### Finding the pressure that gives MgTe (wurtzite) a chosen change in volume per atom

For MgTe (wurtzite), the change in volume per atom should reach −2.37 %, within 0.30 %. The pressure needed is found with rSCAN in VASP. The choice is limited to 1, 2, 3 and 4 GPa, since runs are possible only there.

A first run at 4 GPa yields −8.55 %. Too low at the end of the range: the first run leaves only one side to search. Running 2 GPa next gives −4.75 %. By a straight line through the last two points the target lies at about 0.7 GPa. The run at 1 GPa, nearest to it, gives −2.52 %. The search therefore ends, since the result is within the tolerance.

The table below lists all runs in the order in which they were made.

```json
[
  {"pressure (GPa)": 4, "change in volume (%)": -8.55},
  {"pressure (GPa)": 2, "change in volume (%)": -4.75},
  {"pressure (GPa)": 1, "change in volume (%)": -2.52}
]
```